## Tuning the volume per atom of Zn4CdSe5 (I-4m2) by biaxial strain in the (001) plane

Calculations with Stillinger-Weber in LAMMPS are used to determine the biaxial strain in the (001) plane at which Zn4CdSe5 (I-4m2) has a volume per atom of 23.438 Å³, within 0.060 Å³. Because the runs were restricted to -2.4, -1.2, 0, +1.2 and +2.4 %, intermediate settings are not considered here.

Starting at 0 %, the calculation returns 23.703 Å³. Given that stretching a crystal usually gives it more volume, and that the present value is too high, the setting -1.2 % follows. Its result is 23.413 Å³. With this value inside the tolerance, no further runs are needed.